**Finding a crystal with a given defect formation energy among silicon vacancies**

We search 9 silicon vacancies for one with a defect formation energy of 7.323 eV, within 0.200 eV. One candidate at a time is calculated with r2SCAN in VASP 6.6.1. The following table gives the outward shift of the neighbours of the candidates, taken from earlier calculations.

| candidate | crystal structure | defect | mean outward shift of neighbours (Å) |
|---|---|---|---|
| Ta3NbSiC3 | Immm | Si vacancy, cell of 31 atoms | -0.1 |
| Si11Sn | Cm | Si vacancy (site 3 of 11), cell of 23 atoms | 0.2 |
| SiC | P6_3mc | Si vacancy (site 3 of 3), cell of 47 atoms | 0.3 |
| Si7Ge | I-42m | Si vacancy (site 3 of 3), cell of 31 atoms | -0.1 |
| NbSi3C4 | R3m | Si vacancy (site 1 of 3), cell of 31 atoms | 0.2 |
| W3MoSi6Ge2 | Pm | Si vacancy (next to 1 Mo, 5 Si and 4 W), cell of 23 atoms | 0.0 |
| Si5GeN8 | Cc | Si vacancy (site 3 of 5), cell of 27 atoms | 0.4 |
| Si5GeC4 | Cm | Si vacancy (site 4 of 5), cell of 29 atoms | 0.4 |
| Si5SnC6 | Cm | Si vacancy (site 1 of 5), cell of 35 atoms | 0.0 |

The choice is guided by earlier results for silicon vacancies. In these, the crystals with a larger outward shift of the neighbours mostly also have a higher defect formation energy. First, the Si vacancy in NbSi3C4 is calculated. The result is a defect formation energy of 5.827 eV. To raise the result, we choose a larger outward shift of the neighbours. The candidate the Si vacancy in SiC (0.3 Å) gives 7.295 eV. The result lies within the tolerance around the target, which makes this crystal the answer to the search.